At which shear strain between [001] and [010] does the mean nearest-neighbour distance of GeSnSe2 (Pm) come to 2.697 Å? We accept results within 0.001 Å. The calculations use PBEsol in GPAW 26.7.0. Only the following settings are possible for the runs: 0, +1.2, +2.4 and +3.6 %.

At 0 %, the first run gives 2.701 Å. The search started at one end of the range, and the result was too high. That leaves only the settings on one side. I chose +1.2 % for the next run. The result was 2.697 Å. So the target of 2.697 Å is met within the tolerance. It took two runs.